To find which of 10 cadmium-doped crystals has a substitution energy of 1.716 eV within 0.200 eV, we run HSE06 calculations in the unnamed plane-wave code, one candidate at a time. The distance to the site's neighbours of every candidate is already known from earlier calculations. The table below collects these values.

```
candidate  crystal structure                      defect  mean distance to neighbours (Å)
InCuTe2                I-42d  Cd-doped, cell of 32 atoms                           2.8304
MgHgS2                    Cm  Cd-doped, cell of 32 atoms                           2.5417
CaF2                fluorite  Cd-doped, cell of 48 atoms                           2.3586
In2Pt           antifluorite  Cd-doped, cell of 24 atoms                           2.8121
Cu2GeS3                 Imm2  Cd-doped, cell of 30 atoms                           2.5202
BaIn9Ir2              P6/mmm  Cd-doped, cell of 24 atoms                           3.1506
ZrAg5                 P4/mmm  Cd-doped, cell of 24 atoms                           3.0072
NbAlRu2              Heusler  Cd-doped, cell of 32 atoms                           2.7259
CuAu                  P4/mmm  Cd-doped, cell of 32 atoms                           2.7911
Li2O                    Pnma  Cd-doped, cell of 48 atoms                           2.3345
```

For cadmium-doped crystals, a larger distance to the site's neighbours has mostly gone along with a lower substitution energy in earlier results. That trend guides which candidate to try. First up is Cd-doped BaIn9Ir2, which gives 0.078 eV. That is too low, so we turn to a crystal with a smaller distance to the site's neighbours: Cd-doped ZrAg5, whose distance to the site's neighbours is 3.0072 Å. It gives −0.243 eV. This moves away from the target despite the rule of thumb, a reminder that the distance to the site's neighbours is only a rough guide. We continue with Cd-doped ZrAg5 set aside. With the result below the target, we try Cd-doped CuAu, whose distance to the site's neighbours of 2.7911 Å is smaller. Its result is 0.083 eV. The value falls short, so we move to Cd-doped MgHgS2, with a smaller distance to the site's neighbours of 2.5417 Å, and obtain 1.582 eV. This is the crystal we were looking for, so the search stops here.